**Search over strain along [0001] under uniaxial stress for a chosen uniaxial stress of KAgMo2C2 (P-6m2)**

At which strain along [0001] under uniaxial stress does the uniaxial stress of KAgMo2C2 (P-6m2) come to -2.5 GPa, within 0.2 GPa? Calculations with RPBE in SIESTA answer this. Results are available for -1.5, -0.75, +0.75 and +1.5 %, and nowhere in between.

The first run, at +1.5 %, gives 2.2 GPa. It is known that more stretching needs more tensile stress. With the current value too high, the next setting is -0.75 %, and it gives -1.2 GPa. By a linear estimate from the last two runs, the target lies at about -1.61 %. Running at -1.5 %, the nearest available setting, gives -2.4 GPa. This meets the target: at -1.5 % the value is -2.4 GPa, close enough to -2.5 GPa, after three runs in all.